# Which biaxial strain in the (001) plane brings the mean nearest-neighbour distance of NiPd2PtGe4 (Pm) to a set value

The question is which biaxial strain in the (001) plane gives NiPd2PtGe4 (Pm) a mean nearest-neighbour distance of 2.4218 Å, to within 0.0010 Å, and it is answered by r2SCAN calculations in the unnamed plane-wave code. Here the available settings are -4.5, -3, -1.5 and 0 %, and results exist for no others.

Starting at 0 %, the result is 2.4414 Å.

As the value we have is too high, we use the fact that stretching a crystal usually moves its atoms apart to decide where to go next. This points to -3 %, for which the calculation gives 2.4267 Å.

Taking the last two runs as points on a straight line puts the target at roughly -4.0 %. Running at -4.5 %, as near to that as the settings allow, gives 2.4218 Å.

Since this lies within the tolerance of the target value, we stop here, having made three runs in total.

The following table gathers the runs from the steps above, kept in the sequence in which they were made.

| strain (%) | mean nearest-neighbour distance (Å) |
|---|---|
| 0 | 2.4414 |
| -3 | 2.4267 |
| -4.5 | 2.4218 |